Ba3WO6 (R-3): the biaxial strain in the (0001) plane that gives a volume per atom of 19.16 Å³ within 0.02 Å³ is sought. Each run uses CHGNet 0.3.0 in the chgnet package. Only -0.8, 0, +0.8 and +1.6 % are open for calculation.

At 0 % the result is 19.27 Å³. As stretching a crystal usually gives it more volume, a value that is too high calls for a step toward −0.8 %. That run gives 19.15 Å³. This is within tolerance of the target, so the search ends.